Which of 16 crystals that contain aluminium has an elastic constant C13 of 107.71 GPa, within 5.00 GPa? The elastic constant C13 is calculated with PET-OMat-S in UPET 0.3.1, one candidate at a time.

From earlier calculations, the volume per atom is known for every candidate:

```
candidate    structure  volume per atom (Å³)
Ta3Al2W3C4       P-3m1                12.994
Mn3Al2Co6Sb      P-3m1                12.192
LaScAl2N4         R-3m                11.414
AlFeAu2O4         R-3m                11.657
HfAlCu2           P4mm                15.073
Al6As5P           P3m1                23.081
TaAl2Co         I4/mmm                14.823
Al2Ni7Sn2        P-6m2                13.531
Al6CoPtRh4      P4/mmm                13.423
ZnAl3Ni4        P4/mmm                12.015
Al5Cu5Ru2           R3                13.540
Al5AsP4            R3m                21.389
NbAl10Co           R-3                15.509
Al2GaBSbAs5        R3m                23.384
Ti2AlW          P4/mmm                16.292
ZrAl8           I4/mmm                17.145
```

For crystals that contain aluminium, earlier results link a larger volume per atom to a lower elastic constant C13 in most cases, which helps pick the next candidate.

For Ti2AlW, the first candidate, the elastic constant C13 comes out as 93.49 GPa. The result falls short of the target, so a crystal with a smaller volume per atom follows. HfAlCu2, with 15.073 Å³, gives 104.26 GPa. This is the crystal that was looked for, so the search ends.